The target is an electronic permittivity of 3.26, within 0.08, among 16 crystals that contain iodine. We evaluate the candidates singly with PBE in Quantum ESPRESSO. Earlier calculations give the band gap of each candidate, as the table lists.

| candidate | structure | band gap (eV) |
|---|---|---|
| Na4H3I | Pm-3m | 2.9 |
| AgI | zinc blende | 1.3 |
| NaAg3I4 | P-43m | 1.8 |
| Na3SI | R3m | 2.5 |
| AgI | wurtzite | 1.4 |
| RbI | CsCl type | 3.3 |
| CsTlI2 | P-3m1 | 2.9 |
| KIO3 | R3m | 2.5 |
| CsKI2 | P-3m1 | 3.8 |
| Na3SI | Pm-3m | 2.5 |
| Li2ICl | P4/mmm | 4.6 |
| CsNaI2 | P-3m1 | 3.5 |
| Ca3PI3 | Pm-3m | 1.3 |
| Rb2IBr | P4/mmm | 3.3 |
| LiI | rock salt | 4.2 |
| K2IBr | P4/mmm | 3.1 |

The choice follows a trend in earlier results for crystals that contain iodine: a larger band gap usually comes with a lower electronic permittivity. The first candidate is CsKI2, and its electronic permittivity comes out as 2.78. The value falls short, so we move to RbI, with a smaller band gap of 3.3 eV. It returns 3.15. Too low. The next candidate, K2IBr, has a smaller band gap (3.1 eV) and yields 3.03. With K2IBr, the value moves away from the target despite the rule of thumb. The band gap is thus not the only factor, and we go on. Since the value lies below the target, we choose a smaller band gap and calculate Na4H3I (2.9 eV), which gives 3.23. The search therefore ends with this crystal after four runs.